### The strain along [001] under uniaxial stress required for a given band gap of Cd5Te2SeS2 (I-4m2)

The question considered here is at which strain along [001] under uniaxial stress the band gap of Cd5Te2SeS2 (I-4m2) reaches 0.33 eV, to within 0.01 eV. It is answered by calculations with PBE in Quantum ESPRESSO. The available settings are restricted to -2.4, -1.2, 0, +1.2 and +2.4 %, and no intermediate values can be computed.

At 0 %, the starting point, the result is 0.37 eV. This is too high. Since a single run does not show in which direction to proceed, a second run is made at -1.2 %. It gives 0.41 eV. A linear estimate from the last two results places the target near +1.2 %. The run is therefore made at +1.2 %, the closest setting available, and yields 0.33 eV. This result agrees with the target of 0.33 eV within the tolerance, and the search ends after three runs.